The density of VB (rock salt) is to be brought to 6.10 g/cm³, within 0.10 g/cm³, by choosing the share of V replaced by Nb. Calculations use PET-OMat-S in UPET 0.3.1. Only the settings 0, 33.3, 66.7 and 100 % are available for calculation.

The first run, at 33.3 %, gives 5.83 g/cm³.

The value lies too low. To find which way to go, the next run is at 66.7 %, and it gives 6.41 g/cm³. The search stops at the neighbouring settings 33.3 % and 66.7 %. The target of 6.10 g/cm³ lies between the two results. Neither of them is within the tolerance. We report 33.3 % as the closest, with 5.83 g/cm³. A straight-line estimate between the two gives about 49 %.